At which shear strain between [110] and [001] does CaO (rock salt) reach a band gap of 5.57 eV, within 0.01 eV? This is determined by calculations with B3LYP in VASP 6.6.1. Calculations are available only at 0, +1.8, +3.6 and +5.4 %.

A first calculation at 0 % gives 5.65 eV. The search started at an end of the setting range. That run gave a value above the target, so the remaining candidates all lie on one side of it. +1.8 % is next and gives 5.62 eV. A straight line through the last two runs reaches the target at about +4.8 %. The nearest available setting is +5.4 %, which gives 5.54 eV. From the last two points, a straight line predicts the target at about +4.0 %. Running at +3.6 %, the nearest available value, gives 5.58 eV. This is within the tolerance, and the search ends.